**Search of crystals that contain scandium for a wanted band gap**

To find a crystal among 10 crystals that contain scandium with a band gap of 2.12 eV (within 0.08 eV), I calculated candidates one at a time using PBE in CP2K 2026.2.

From earlier calculations, the mean nearest-neighbour distance of each candidate is already known:

| candidate | structure | mean nearest-neighbour distance (Å) |
|---|---|---|
| Ba6NaSc | P-6m2 | 4.13 |
| ScAl2BiO6 | P-3m1 | 1.95 |
| ScCd | CsCl type | 3.07 |
| ScOs2 | P6_3/mmc | 2.70 |
| Sc2Sb2Te5Se | Pm | 2.89 |
| Sc3AlInN5 | C2/m | 2.17 |
| CuScO2 | R-3m | 1.92 |
| ScRu | CsCl type | 2.78 |
| NaY2ScS4 | C2/m | 2.70 |
| ScAlGa4N6 | Cm | 1.96 |

Earlier results for crystals that contain scandium show that those with a larger mean nearest-neighbour distance mostly have a smaller band gap, which helps guide the choice.

First up is NaY2ScS4, which gives 0.00 eV.

Too low. Moving to a smaller mean nearest-neighbour distance, the next candidate is CuScO2 at 1.92 Å, giving 2.12 eV.

Close enough: this is the crystal that was wanted.